**Ba3In2O6 (I4/mmm): minimum direct gap controlled by strain along [001] under uniaxial stress**

To locate the strain along [001] under uniaxial stress that brings the minimum direct gap of Ba3In2O6 (I4/mmm) to 2.912 eV (tolerance 0.010 eV), we carried out a series of HSE06 calculations with VASP. All structures used here were relaxed beforehand with PBEsol. Calculations are available only at the following settings: -2.4, -1.2, 0, +1.2 and +2.4 %.

The first run, at 0 %, gives 2.851 eV.

This lies below the target. A second run at -2.4 %, needed to determine the direction of change, yields 2.712 eV.

A linear estimate from the last two results places the target near +1.1 %. At the closest available setting, +1.2 %, we obtain 2.911 eV.

This agrees with the target of 2.912 eV within the tolerance, and the search ends after three runs.